## Identifying a crystal of specified minimum direct gap among crystals that contain bismuth

The question addressed is which of 9 crystals that contain bismuth reaches a minimum direct gap of 1.616 eV, within 0.100 eV. The minimum direct gap is obtained candidate by candidate from PBE0@PBE calculations in GPAW 26.7.0. The calculations were performed on structures that had been relaxed with r2SCAN+rVV10 beforehand. The mean atomic mass of each candidate is already known and is listed below.

```
candidate    structure  mean atomic mass (u)
TaPb2BiO6         Pmm2                 90.03
NbPb2BiO6         Pmm2                 81.23
GeBi2Sb2S7        P3m1                 79.88
TaSn2BiO6         Pmm2                 72.33
Ca2TaBiO6         Pmm2                 56.61
Ba2TaBiO6         Pmm2                 76.06
Ge2Bi2Te5        P-3m1                133.47
GeBi2Sb2Te7       P3m1                135.61
GeBi2Sb2Se7       P3m1                107.24
```

Earlier results for crystals that contain bismuth show that those with a higher mean atomic mass mostly have a smaller minimum direct gap. This guides the choice of candidates.

1. The first calculation, for Ca2TaBiO6, gives 3.885 eV.
2. The value is above the target. A higher mean atomic mass is therefore sought, and TaPb2BiO6 (90.03 u) is calculated next, giving 3.220 eV.
3. As the result exceeds the target, the next candidate should have a higher mean atomic mass. Ge2Bi2Te5, at 133.47 u, is chosen and yields 1.593 eV.

This result matches the target within the tolerance, so the crystal is the one being looked for. The search required three runs.